Goal: find, among 12 crystals that contain arsenic, a crystal with a maximum zone-centre phonon frequency without LO shift of 341 cm⁻¹, within 50 cm⁻¹. We run rVV10 in the unnamed code on one candidate at a time.

We already have the mean atomic mass for every candidate, listed below.

| candidate | mean atomic mass (u) |
|---|---|
| ScPbAsBr2 (P-6m2) | 97 |
| As2Te3 (C2/m) | 107 |
| InPbAsI2 (P-6m2) | 130 |
| As2S3 (C2/m) | 49 |
| InB3As2N2 (Pmm2) | 41 |
| AsS2 (C2/m) | 46 |
| As2TeH4C (P2_1/c) | 37 |
| Sb2As2S3 (R-3m) | 70 |
| B3As (Cm) | 27 |
| As2Se3 (C2/m) | 77 |
| Al2B2AsN3 (P-6m2) | 24 |
| Ga2B2AsN3 (Pmm2) | 35 |

Earlier results for crystals that contain arsenic show that those with a higher mean atomic mass mostly have a lower maximum zone-centre phonon frequency without LO shift. We can use that to guide the choice.

1. First up is B3As: 1163 cm⁻¹.
2. Since the result is above the target, we pick As2Se3 with its higher mean atomic mass of 77 u. That gives 227 cm⁻¹.
3. The linear estimate from the last two results says mean atomic mass should be about 71 u. We take Sb2As2S3, with 70 u, the closest left, and get 268 cm⁻¹.
4. Fitting a straight line through the last two results, we'd want a mean atomic mass of roughly 58 u. As2S3 comes closest among the rest at 49 u. It gives 323 cm⁻¹.

That matches the target of 341 cm⁻¹ within the tolerance, so this crystal is the one we wanted.